Target median optical transition energy: a search among crystals that contain magnesium

Among 10 crystals that contain magnesium, we want one whose median optical transition energy is 7.59 eV, within 0.20 eV. The median optical transition energy is calculated for each candidate in turn, with HSE06 in VASP 6.6.1.

Earlier calculations give the following band gap for each candidate.

```
candidate     structure  band gap (eV)
Mg2InAgS4         I-42m          2.873
Mg3ZnSe4          P-43m          3.198
Mg4SeO3           Pm-3m          4.674
Mg2C3              Pnnm          2.447
MgBeGe2P4           I-4          1.968
Mg4Se3O           Pm-3m          2.491
Mg5HgSe2S4         P3m1          2.237
MgSe        zinc blende          3.609
MgO           rock salt          6.564
MgAs4            P2_1/c          0.695
```

Earlier results for crystals that contain magnesium show that a larger band gap mostly goes with a higher median optical transition energy. We use that to guide the choice.

We start with Mg4Se3O. Its median optical transition energy is 7.37 eV.

Below target, so on to Mg2InAgS4, where the band gap is larger (2.873 eV). It gives 7.61 eV.

This is the crystal we were looking for, so the search stops after two runs.